**Density of states near the Fermi level of Zr (hcp) as a function of share of Zr replaced by Zn**

Which share of Zr replaced by Zn gives Zr (hcp) a density of states near the Fermi level of 1.061 states/eV per atom, within 0.020 states/eV per atom? Runs with PBEsol in GPAW 26.7.0 settle it. Runs are possible only at the following settings: 0, 25, 50, 75 and 100 %.

The first run, at 100 %, gives 0.228 states/eV per atom. Starting at the extreme setting left a value that is too low. Every remaining setting lies on one side. The next run uses 50 % and gives 0.508 states/eV per atom. The last step went the right way but not far enough. At 25 %, further on, the result is 1.007 states/eV per atom. Still short of the target after a step in the right direction. At 0 % the result is 1.093 states/eV per atom. No setting meets the target. 0 % and 25 % are neighbours, and the target lies between their results, but neither is within the tolerance. The closest is 0 %, with 1.093 states/eV per atom. A straight line between the two results reaches 1.061 states/eV per atom at about 9 %.